The task is to find, among 12 crystals that contain magnesium, a crystal with a band gap of 1.3 eV, within 0.2 eV. We calculate the band gap for one candidate after another, with LDA in FLEUR. The crystal structures were not relaxed with the same method. That step had already been done with r2SCAN.

Below, the candidates are listed with their mean atomic mass, which we know beforehand.

```
candidate             mean atomic mass (u)
MgSc2Ga2 (P4/mbm)                       51
MgAl2O4 (spinel)                        20
MgGa2O4 (spinel)                        33
MgGeP2 (I-42d)                          40
MgPbSeS (P4/mmm)                        86
MgH2 (Pa-3)                              9
Mg2Cu (antifluorite)                    37
MgO (CsCl type)                         20
MgAgP (P4/nmm)                          54
BaMg2P2 (I4/mmm)                        50
MgZn3O4 (P3m1)                          36
MgCl2 (rutile)                          32
```

In earlier results for crystals that contain magnesium, crystals whose mean atomic mass is higher mostly have a band gap that is smaller. This gives us a reasonable order in which to try the candidates.

We start the search with Mg2Cu and obtain 0.0 eV. The result is below the target. We therefore choose a candidate with a lower mean atomic mass, namely MgAl2O4 at 20 u, and obtain 5.3 eV. The last two results give a linear estimate. The target should lie at a mean atomic mass of about 33 u. Among those left, MgGa2O4 is closest at 33 u. It yields 3.3 eV. Since the value is too high, the next candidate should have a higher mean atomic mass. We take MgZn3O4, with 36 u, which gives 1.2 eV. This is close enough to the target, so we have found the crystal in question.